The question here is which of 10 films with (10-10) faces has a surface energy of 1.00 J/m², to within 0.07 J/m². I calculated the surface energy of the candidates one after another with r2SCAN, using VASP.

The following table gives the previously calculated mean nearest-neighbour distance for each candidate.

```
candidate        crystal structure    film  mean nearest-neighbour distance (Å)
CaCdPb(10-10)                P-62m   6.7 Å                                 3.07
Ga6SbAs5(10-10)               P31m  12.1 Å                                 2.45
PtSn(10-10)              NiAs type  10.7 Å                                 2.71
Mg2Sc(10-10)              P6_3/mmc   8.3 Å                                 3.16
CdSe(10-10)               wurtzite   3.8 Å                                 2.58
ZrVN2(10-10)                  R-3m   4.5 Å                                 1.98
HfNi2Sb(10-10)            P6_3/mmc  10.8 Å                                 2.48
TaN(10-10)                   P-62m  16.5 Å                                 2.08
HfAlNi(10-10)                P-62m  17.7 Å                                 2.53
NiRuSi(10-10)                P-62m   5.8 Å                                 2.38
```

Earlier results for films with (10-10) faces show that those with a larger mean nearest-neighbour distance mostly have a lower surface energy. I used this trend to guide the choice of candidates.

My first calculation was for Mg2Sc(10-10), giving 0.92 J/m².

The result lies below the target, which calls for a smaller mean nearest-neighbour distance. I took CaCdPb(10-10), at 3.07 Å, and its calculation gave 0.84 J/m².

With CaCdPb(10-10), the value went the wrong way, despite the rule of thumb. I conclude that the mean nearest-neighbour distance is not all that counts, and I continued with the remaining candidates. With the result too low, I selected PtSn(10-10), which has a smaller mean nearest-neighbour distance of 2.71 Å. It yielded 0.99 J/m².

This agrees with 1.00 J/m² within the tolerance, so no further candidates needed to be examined.